## Selecting from crystals that contain vanadium by formation energy

The search covers 13 crystals that contain vanadium and seeks a formation energy of -1.5610 eV/atom, within 0.1000 eV/atom, using PBEsol in Quantum ESPRESSO for one candidate after another.

Each candidate comes with a known mean atomic mass, given below.

```
candidate  structure  mean atomic mass (u)
Ta4VC5          R-3m                  83.5
VAlGe2           R3m                  55.8
HfVCu2O4      P4/mmm                  52.6
TaV             Cmmm                 115.9
KV2HO6            R3                  23.8
Li3VCo2O6       C2/m                  23.8
Sc5VN6         P-3m1                  30.0
VO2         I4_1/amd                  27.6
TaVSe2O2        Cmmm                  70.3
Ti2TaVMo2       Pmma                  86.6
VAlO3            R-3                  25.2
V2Cd2O7         C2/m                  39.9
V2MoO6      P4_2/mnm                  32.6
```

For crystals that contain vanadium, earlier results link a higher mean atomic mass to a higher formation energy in most cases. The choice of the next candidate follows this trend.

The first candidate is Li3VCo2O6. Its formation energy is -1.7882 eV/atom.

Too low. A candidate with a higher mean atomic mass follows, namely Sc5VN6 at 30.0 u, and yields -1.9524 eV/atom.

Against the rule of thumb, Sc5VN6 lands further from the target. The mean atomic mass is not all that counts. Since the value lies below the target, the search picks V2Cd2O7, whose mean atomic mass of 39.9 u is higher. It gives -1.9938 eV/atom.

With V2Cd2O7, the result drifts away from the target, so the rule based on the mean atomic mass does not hold here. Since the value lies below the target, the search picks HfVCu2O4, whose mean atomic mass of 52.6 u is higher. It gives -1.5329 eV/atom.

This matches the target of -1.5610 eV/atom, and the search ends after four runs.